**A search over crystals of space group Immm for a given Debye temperature**

The task is to find, among 10 crystals of space group Immm, a crystal with a Debye temperature of 598.7 K, within 30.0 K. Candidates are calculated one after another with PBEsol in VASP. Earlier calculations give the volume per atom for each candidate, as shown below.

```
candidate  volume per atom (Å³)
K2TiO3                   13.361
Rb6Te2Se                 47.257
Ca2CdPd2                 22.064
Ge3PbO8                  10.581
Ca5Se4S                  24.765
Li2TiO3                   8.493
Y2AlN3                   12.528
Cs3BrCl2                 42.924
TiNb2C3                  10.657
Na2TiO3                  10.575
```

Since earlier results for crystals of space group Immm show that a larger volume per atom mostly comes with a lower Debye temperature, the candidates are chosen with this in mind. The search opens with Ca2CdPd2. Its Debye temperature is 248.5 K. Since the value lies below the target, Li2TiO3 follows, with its smaller volume per atom of 8.493 Å³. It yields 841.3 K. A straight line through the last two results puts the target at a volume per atom of about 14.047 Å³. Of the remaining candidates, K2TiO3 comes nearest (13.361 Å³), and it gives 520.5 K. A linear estimate from the last two results suggests a volume per atom of about 12.174 Å³. The closest remaining candidate is Y2AlN3, at 12.528 Å³, which yields 614.9 K. With this value the target of 598.7 K is met within the tolerance, and this crystal is taken as the one sought.